This example asks at which share of Si replaced by Ge the maximum zone-centre vibration frequency of SiC (wurtzite) equals 756.28 cm⁻¹, to within 4.00 cm⁻¹. We answer it by calculations in VASP with PBEsol. Calculations are available only at the following settings: 0, 16.7, 50, 83.3 and 100 %.

Our starting point is 0 %, which gives 841.24 cm⁻¹. Since the first run already sat at one end of the range of settings and its value was too high, the remaining candidates all lie on one side of it. Of these, 50 % comes next, and it gives 821.10 cm⁻¹. The change was in the right direction but not large enough. So we move further, to 83.3 %, which gives 784.04 cm⁻¹. We are closer now, though not yet there, so we go on in the same direction to 100 %. This gives 754.38 cm⁻¹. This is within the tolerance of the target, so the search ends here.